Among 10 films that contain aluminium, a crystal with an ionisation energy of 6.5 eV, within 0.1 eV, was sought. Candidates were calculated one after another using RPBE in VASP. Structural relaxation had been done earlier with PBEsol, and those structures were used as input. For each candidate, band gap was available from earlier calculations and is shown here.

```
candidate	crystal structure	film	band gap (eV)
InAlN2(010)	Pmc2_1	17.3 Å	1.07
Al5As2P3(100)	Imm2	7.9 Å	1.35
ScAlGaN3(010)	Imm2	4.3 Å	1.95
AlBSbAs(11-20)	R3m	3.8 Å	1.29
Al2InAsP2(11-20)	P3m1	4.0 Å	2.03
ScAlN2(10-10)	R-3m	5.3 Å	0.48
AlIn2P2N(11-20)	P3m1	3.8 Å	1.89
Al2AsP(11-20)	R3m	3.9 Å	2.14
ScAlO3(11-20)	R3c	10.1 Å	3.99
AlN(10-10)	wurtzite	5.4 Å	2.60
```

The choice was guided by earlier results for films that contain aluminium: in most of them, a larger band gap came with a higher ionisation energy.

Starting with AlIn2P2N(11-20), the result was 5.5 eV. The result was below the target, so the next candidate had a larger band gap. This was ScAlO3(11-20) (3.99 eV), which gave 6.5 eV. Its result lay close enough to the target of 6.5 eV, so this was the crystal that was looked for.